Among 16 crystals of four elements, we seek an effective hole mass of 1.81 mₑ, allowing a deviation of 0.08 mₑ. Calculations with PBEsol in the unnamed code proceed one candidate at a time. The table below lists the band gap for every candidate, taken from earlier calculations.

```json
[
  {"candidate": "KNa2LiO2 (I4mm)", "band gap (eV)": 1.710},
  {"candidate": "AlGa2In2P5 (Cm)", "band gap (eV)": 1.333},
  {"candidate": "AlGa4As3P2 (I-4m2)", "band gap (eV)": 1.184},
  {"candidate": "ScPSe2S2 (C2)", "band gap (eV)": 0.837},
  {"candidate": "Ti4Pd3PtGe4 (P-43m)", "band gap (eV)": 0.661},
  {"candidate": "Zn3SiGe2P6 (C2)", "band gap (eV)": 0.316},
  {"candidate": "MgZnSi2O6 (R3)", "band gap (eV)": 4.570},
  {"candidate": "Hf2SiGeO8 (Cmmm)", "band gap (eV)": 1.560},
  {"candidate": "Sn4P4I3Br (Cm)", "band gap (eV)": 0.332},
  {"candidate": "Hf2NbAlO8 (I-4)", "band gap (eV)": 3.035},
  {"candidate": "Mg2Sb3AsO12 (Cmm2)", "band gap (eV)": 1.046},
  {"candidate": "ZrHfPb2O6 (Amm2)", "band gap (eV)": 2.586},
  {"candidate": "K2BrClO6 (R3m)", "band gap (eV)": 4.318},
  {"candidate": "NaMgGaO3 (C2/c)", "band gap (eV)": 2.202},
  {"candidate": "Al3BAsP3 (Pmm2)", "band gap (eV)": 0.648},
  {"candidate": "KScZr2O6 (Amm2)", "band gap (eV)": 3.450}
]
```

Earlier results for crystals of four elements show that those with a larger band gap mostly have a larger effective hole mass. This guides the choice of candidates.

A first calculation, for ZrHfPb2O6, returns 0.57 mₑ. We are below the target and move to MgZnSi2O6, whose band gap of 4.570 eV is larger. This gives 2.19 mₑ. A straight line through the last two results puts the target at a band gap of about 4.105 eV. Among the remaining candidates, K2BrClO6 comes nearest (4.318 eV), and it gives 1.98 mₑ. Since the result exceeds the target, the next candidate has a smaller band gap. We take KScZr2O6 (3.450 eV) and find 1.78 mₑ. This is the crystal the search looks for, and the search ends after four runs.